## Shear strain between [010] and [001] required for a target band gap in La2Br3Cl3 (Pm)

This section finds, by PBEsol calculations in Quantum ESPRESSO 7.5, the shear strain between [010] and [001] at which the band gap of La2Br3Cl3 (Pm) comes within 0.005 eV of 3.495 eV. Calculations are available only at 0, +1.8, +3.6 and +5.4 %.

An initial calculation at 0 % gives 3.517 eV. The value from the first run, taken at the outermost setting, was too high. This left one side of the range open, and +3.6 % was tried next, with the result 3.456 eV. By a linear estimate from the two latest runs, the target lies at about +1.3 %. The run is made at +1.8 %, the nearest possible setting, and gives 3.498 eV. This is within the tolerance of the target, and the search ends.